Using LAK in VASP, we went through 14 crystals that contain lead one candidate at a time, looking for one with a Fermi velocity of 9.92 ×10⁵ m/s, within 0.30 ×10⁵ m/s. The crystal structures had been relaxed with PBEsol before these calculations. The mean atomic mass is already known for every candidate and is listed below.

```
candidate     structure  mean atomic mass (u)
HgPbBi2          P4/mmm                206.44
ZnPbBi2          P4/mmm                172.63
SiPbBi2            P3m1                163.31
MgZnAgPb          F-43m                101.19
BaPtPb            P-6m2                179.87
Hg2Pb            P6/mmm                202.79
YZnPb      half-Heusler                120.50
VPbN2              R-3m                 71.54
SiPbAs2            P3m1                 96.28
FePbO2           P4/mmm                 73.76
NiPbS2            P-3m1                 82.50
ErZnPb     half-Heusler                146.61
BaCdPb2            Amm2                166.03
SrPb               Cmcm                147.41
```

In earlier results for crystals that contain lead, candidates with a higher mean atomic mass mostly also had a higher Fermi velocity, so we let the mean atomic mass steer the search. For VPbN2, the first candidate, we obtain 4.89 ×10⁵ m/s. To bring the result up, we pick a crystal with a higher mean atomic mass, namely SrPb (147.41 u), and obtain 4.62 ×10⁵ m/s. Contrary to the rule of thumb, SrPb takes us further from the target. The mean atomic mass evidently does not decide everything, and the search goes on. To bring the result up, we pick a crystal with a higher mean atomic mass, namely HgPbBi2 (206.44 u), and obtain 9.95 ×10⁵ m/s. This meets the target of 9.92 ×10⁵ m/s within the tolerance, so the search ends with this crystal.